## Finding a crystal with a chosen shear modulus among elemental crystals

The aim is to find which of 9 elemental crystals has a shear modulus of 61.1 GPa, within 5.0 GPa. The shear modulus is calculated for one candidate at a time with PW91 in GPAW.

Earlier calculations give the following values of mean nearest-neighbour distance for the candidates.

| candidate | structure | mean nearest-neighbour distance (Å) |
|---|---|---|
| Sn | diamond | 2.870 |
| Rh | fcc | 2.717 |
| Ta | bcc | 2.873 |
| Te | P3_221 | 2.887 |
| Ir | fcc | 2.737 |
| Au | fcc | 2.954 |
| Fe | bcc | 2.460 |
| Si | diamond | 2.369 |
| Nb | bcc | 2.860 |

The next candidate was chosen using a trend from earlier results for elemental crystals: a larger mean nearest-neighbour distance mostly goes with a lower shear modulus.

The first candidate is Rh, and its shear modulus comes out as 146.6 GPa. Since the value is too high, the next candidate is Au, with a larger mean nearest-neighbour distance of 2.954 Å. Its result is 18.0 GPa. A straight line through the last two results puts the target at a mean nearest-neighbour distance of about 2.875 Å. Of the remaining candidates, Ta comes nearest (2.873 Å), and it gives 62.3 GPa. The search stopped here, since this crystal gives the required value within the tolerance.